This problem asks for the pressure that brings the electron mean free path at 300 K of NiSi2 (fluorite) to 15.2 nm, within 0.2 nm. Each run is an r2SCAN calculation in the unnamed plane-wave code. Only the settings 0, 5, 10, 15 and 20 GPa are available for the runs.

The first run, at 0 GPa, gives 14.2 nm. The first run, at the extreme setting, gave a value that was too low, which leaves only one direction open. The run at 5 GPa comes next and yields 15.1 nm. This lies within the tolerance of the target value, and no further runs are needed.